For NaNbN2 (R-3m), the biaxial strain in the (0001) plane is to be found at which the volume per atom equals 12.056 Å³ within 0.030 Å³. Runs are made with r2SCAN in VASP. No settings other than 0, +1, +2 and +3 % are available for runs.

The search is begun at +2 %, where 12.259 Å³ is found.

So far the value is too high. It is known that stretching a crystal usually gives it more volume, and the search is therefore moved to 0 %, where 11.874 Å³ results.

From a straight line through the two latest points, the target is expected at about +0.9 %. A run at +1 %, the nearest possible setting, gives 12.066 Å³.

The target of 12.056 Å³ is thus reached within the tolerance, and the search ends here.